The task is to find the strain along [001] under uniaxial stress at which CaNiSi2O6 (C2/c) has a transverse strain of 0.3 %, give or take 0.1 %. We use MACE-MPA-0 in MACE and try one setting after another. Only -2, -1, +1 and +2 % are available as settings for the runs, and any answer must be chosen from among them.

We begin with a first run at −2 %, which gives 0.5 %.

With a value that is too high, we can use what physics tells us to pick the next setting. In this case a crystal that is stretched in one direction usually shrinks across it, which points toward +1 %, and that setting gives −0.2 %.

A straight line through the last two runs reaches the target at about −1.1 %. The nearest setting available is −1 %, and it gives 0.2 %.

That result is close enough to the target, 0.3 %, and the search ends after three runs.